Using r2SCAN in VASP, we calculate the reflectance at 589 nm of 9 crystals of space group Amm2 one after the other until one reaches 50 % within 2 %.

Previous calculations provide the band gap of all candidates, and the following table summarizes them.

```
candidate	band gap (eV)
TlSbF8	1.9
Zr2TiNbN2	0.0
AlAgSe2	0.0
Zr2TiMoN2	0.0
NbTlF8	2.2
Zn2Cu4GeSnSe8	0.0
VTlF8	2.1
TaTlF8	2.2
ZnIn2SnSb4	0.0
```

The choice of the next candidate follows a trend seen in earlier results for crystals of space group Amm2: a larger band gap mostly comes with a lower reflectance at 589 nm. We begin with VTlF8, which gives 10 %. Too low a value calls for a smaller band gap. With 0.0 eV, Zr2TiNbN2 fits, and its calculation yields 50 %. Here the result agrees with the target of 50 %, which identifies this crystal as the one sought.